## Finding the pressure that gives Tl (hcp) a chosen mean nearest-neighbour distance

My aim was to find the pressure for which the mean nearest-neighbour distance of Tl (hcp) comes to 3.426 Å with an accuracy of 0.003 Å. I did this with r2SCAN in VASP 6.6.1. I could only run the calculations at 0, 0.5, 1 and 2 GPa.

At 2 GPa, where I began, the value came out as 3.375 Å. Because pressure usually brings the atoms closer together, and my value was too low, I tried 0.5 GPa next and obtained 3.413 Å. I drew a straight line through my last two results, which crosses the target near -0.01 GPa. The nearest setting available was 0 GPa, giving 3.427 Å. Since this lies within the tolerance, I took it as the final result and stopped.